The task is to find the pressure at which HfCo5NiGe6 (Cmm2) has a lattice parameter a of 5.0224 Å, within 0.0060 Å. The runs use MACE-MPA-0 in MACE. Runs can be made only at 0, 5, 10 and 15 GPa. Settings in between cannot be run.

The first run is at 0 GPa. It gives 5.1125 Å. Because pressure usually shortens the lattice parameters and the current value is too high, the next setting to try is 5 GPa. This yields 5.0651 Å. Draw a straight line through the last two results. It meets the target at roughly 9.5 GPa. Next run: 10 GPa, giving 5.0224 Å. The result is close enough to the target 5.0224 Å. No further run is needed.